Among 12 crystals of space group R3, I look for a formation energy of -2.9447 eV/atom within 0.1000 eV/atom. Each candidate is calculated in turn with PBEsol in VASP. I use the known mean atomic mass of the candidates, given below, to guide the search.

| candidate | mean atomic mass (u) |
|---|---|
| Co4Se5S3 | 60.6 |
| Ga2InSb3 | 103.3 |
| Ta3Nb3GaPt | 135.8 |
| Nb2PbO6 | 54.3 |
| MnGa3Co3Pb | 81.0 |
| Sc2AlGaS6 | 37.9 |
| AlGa5Sb3N3 | 65.2 |
| Ti3VO6 | 29.1 |
| TiFe2BiO6 | 46.5 |
| HfAl2SnO6 | 44.7 |
| Co3RuSi3Ge | 54.3 |
| Pt4As7N | 109.9 |

I guide the selection by a trend seen in earlier results for crystals of space group R3: a higher mean atomic mass mostly comes with a higher formation energy.

The first candidate is TiFe2BiO6, for which I obtain -1.7060 eV/atom. Since the value is too high, the next candidate should have a lower mean atomic mass. I take Ti3VO6 (29.1 u), which yields -2.8891 eV/atom. This crystal is the one sought, as its value is close enough to -2.9447 eV/atom to meet the tolerance.